Calculations with PBEsol in VASP are used, one candidate at a time, to find which of 12 crystals that contain silicon has a density of 5.22 g/cm³ to within 0.20 g/cm³. Already known for all candidates, the mean atomic mass is collected in the table below.

| candidate | mean atomic mass (u) |
|---|---|
| Ni5Si7 (P-43m) | 40.84 |
| TiSi (Cmmm) | 37.98 |
| Si3N4 (Fd-3m) | 20.04 |
| VSi2 (I4/mmm) | 35.70 |
| VSi2 (P6_222) | 35.70 |
| CdSiSb2 (P-4m2) | 96.00 |
| Si3Ge (R-3m) | 39.22 |
| HfSiO4 (I4_1/amd) | 45.10 |
| LaAl2Ru2Si (P4/mmm) | 70.52 |
| SiGe3 (R-3m) | 61.49 |
| SiO2 (Cmcm) | 20.03 |
| HfSi (Pnma) | 103.29 |

As earlier results for crystals that contain silicon show, those with a higher mean atomic mass tend to have a higher density, which serves as a guide in choosing candidates. A first calculation for HfSiO4 yields 7.01 g/cm³. Since the value is too high, a crystal with a lower mean atomic mass is chosen next. This is Si3N4, with 20.04 u, and it gives 4.01 g/cm³. To bring the value up, the next candidate is VSi2 (I4/mmm), whose mean atomic mass is higher at 35.70 u. The result is 4.74 g/cm³. From a straight line through the last two points, a mean atomic mass of about 46.00 u should meet the target. The nearest candidate left is Ni5Si7, at 40.84 u, giving 5.32 g/cm³. Here the tolerance is met, and this crystal is the one that was looked for.